The question here is which of 12 crystals of space group C2/m has a shear modulus of 59 GPa, within 3 GPa. We calculate the shear modulus for one candidate at a time with rigid-ion Morse in LAMMPS 22 Jul 2025. Earlier calculations give the volume per atom for each candidate:

```
candidate  volume per atom (Å³)
Sr2ZrSnO6                13.744
Mg4ZrTiO8                11.525
Er2Si2O7                 12.951
MgNiO2                    9.356
Al4SnO8                  10.206
Al4SiO8                   9.235
Sr4GeSnO8                14.017
Ba4TiSnO8                15.827
Al4GeO8                   9.569
Ti3GeO8                  10.192
TiZn2SnO6                12.086
Zr3GeO8                  11.903
```

Among crystals of space group C2/m, a larger volume per atom has mostly gone together with a lower shear modulus in earlier results, which helps guide the choice here.

First up is Er2Si2O7, with a shear modulus of 68 GPa.

The result is above the target, so we move to a larger volume per atom and try Sr2ZrSnO6, at 13.744 Å³. It gives 76 GPa.

For Sr2ZrSnO6, the value went the wrong way despite the rule of thumb. Clearly the volume per atom does not tell the whole story, but we keep going. To bring the value down, we choose a crystal with a larger volume per atom, namely Ba4TiSnO8 (15.827 Å³). The result is 47 GPa.

To bring the value up, we choose a crystal with a smaller volume per atom, namely Sr4GeSnO8 (14.017 Å³). The result is 60 GPa.

This crystal meets the target of 59 GPa within the tolerance, and the search ends.